Calculations with PBEsol in VASP are used to find the biaxial strain in its plane at which the minimum direct gap of Re2WSe3S3 (single layer) comes to 0.447 eV, to within 0.005 eV. Calculations are available only at -2, -1, 0, +1 and +2 %.

Initially, a run is made at 0 %. It returns 0.477 eV. The value is too high, and one run alone does not indicate the direction of change. A second run at +1 % is therefore made, giving 0.505 eV.

A straight line through the last two runs reaches the target at about -1.1 %. The nearest available setting lies at -1 %, where the result is 0.447 eV. The result meets the target of 0.447 eV within the tolerance, so the search stops after three runs.